The target is a formation energy of -0.8221 eV/atom for Zn4SeS3 (Amm2), within 0.0060 eV/atom, and the setting to be found is the share of Zn replaced by Cd. All runs use r2SCAN in the unnamed code. Runs are possible at 0, 25, 50, 75 and 100 % and at no other setting.

The first run, at 25 %, gives -0.8783 eV/atom.

The value is below the target. With only one run it is not yet clear which direction raises it, so the next run is at 0 %, which gives -0.9510 eV/atom.

The straight line through the last two points crosses the target at about 44 %. Running at 50 %, the closest available setting, gives -0.8609 eV/atom.

A linear estimate from the last two runs puts the target at about 72 %. We run the nearest available setting, 75 %, and get -0.8336 eV/atom.

That step was in the right direction but too short. We go further, to 100 %, which gives -0.8044 eV/atom.

The search ends without a setting inside the tolerance. Settings 75 % and 100 % are neighbours, and their results bracket -0.8221 eV/atom without either falling within range. Of the two, 75 % comes closest with -0.8336 eV/atom. Interpolating linearly between them puts the target at about 85 %.

The runs discussed so far are summarized below, in the sequence in which they were performed.

```
share replaced (%)  formation energy (eV/atom)
25                                     -0.8783
0                                      -0.9510
50                                     -0.8609
75                                     -0.8336
100                                    -0.8044
```